Which of 13 crystals of space group Pmn2_1 that contain silicon has a density of 7.94 g/cm³, within 0.20 g/cm³? Candidates were calculated one at a time using PBEsol in GPAW. The candidates and their known mean atomic mass were as follows.

```
candidate   mean atomic mass (u)
HfMnSi2                       72
ZrMnSi2                       51
ZrHfSi2                       81
TiMnSi2                       40
PtRuSiGe                      99
CoCuSi2                       45
Sr2Ca2SiGe                    59
TiPdSi2                       53
HfNiSiGe                      84
ZrHfSiGe                      93
TaPtSi2                      108
NiPtSiGe                      89
NbSiSnC                       63
```

Among crystals of space group Pmn2_1 that contain silicon, earlier data showed mean atomic mass and density mostly rising together: a higher mean atomic mass usually meant a higher density. Candidates were picked accordingly.

The initial candidate, Sr2Ca2SiGe, yielded a density of 3.33 g/cm³. Too low. The next candidate, PtRuSiGe, had a higher mean atomic mass (99 u) and gave 11.25 g/cm³. Drawing a straight line through the last two points gave a mean atomic mass of about 82 u. ZrHfSi2, with 81 u, was nearest among those left and yielded 7.94 g/cm³. The result met the target of 7.94 g/cm³ within the tolerance, so this was the crystal being sought.